The question is at which pressure the shortest interatomic distance of YN (rock salt) reaches 2.386 Å, within 0.003 Å. We answer it with PBEsol calculations in the unnamed plane-wave code. The set of possible runs is limited to -2, -1, 0, 1.5, 3, 5, 7.5 and 10 GPa.

At 5 GPa, the first calculation comes out at 2.406 Å. The value so far is too high. We know that pressure usually brings the atoms closer together, so the next setting should lie on the side that corrects this. That points to 7.5 GPa, which gives 2.396 Å. If we draw a straight line through the last two runs, it reaches the target at about 10.0 GPa. The nearest setting we can use is 10 GPa, and that gives 2.386 Å. So the result falls within the tolerance, and the search is finished after three runs.